# Finding the right thickness of a film with (110) faces for a target mean nearest-neighbour distance in ZrN (rock salt)

At which thickness of a film with (110) faces does the mean nearest-neighbour distance of ZrN (rock salt) come to 2.222 Å, within 0.002 Å? I tried to answer this with PBE calculations in VASP. I could only run the calculations at 6.5, 8.1, 9.7 and 11.4 Å, so the answer has to come from those settings.

I started at 6.5 Å and got 2.180 Å. Because I had started at an extreme setting and fallen short, there was only one direction left to go. I moved to 8.1 Å and obtained 2.193 Å.

I moved the right way but fell short, so next came 11.4 Å, which gives 2.223 Å. That result lies within the tolerance, so three runs were all it took.